Using Tersoff in LAMMPS 22 Jul 2025, I searched for the strain along a shortest lattice vector under uniaxial stress at which the calculated minimum optical phonon frequency of BN (single layer) equals 884.6 cm⁻¹ to within 0.5 cm⁻¹. Calculations can be carried out only at the following settings: -2.4, -1.2, 0, +1.2 and +2.4 %.

My first run used 0 % and gave a value of 882.6 cm⁻¹.

With the result below the target and no direction yet known, I tried +2.4 % next, which gave 886.1 cm⁻¹.

From a linear estimate through the last two points, the target should lie at roughly +1.4 %. I chose +1.2 % as the nearest available setting, which gave 884.9 cm⁻¹.

With this value inside the tolerance, I stopped the search after three runs in total.

For reference, I give every run in the following table, in the order in which it was performed.

```
strain (%)  min. optical phonon at Γ (cm⁻¹)
0                                     882.6
2.4                                   886.1
1.2                                   884.9
```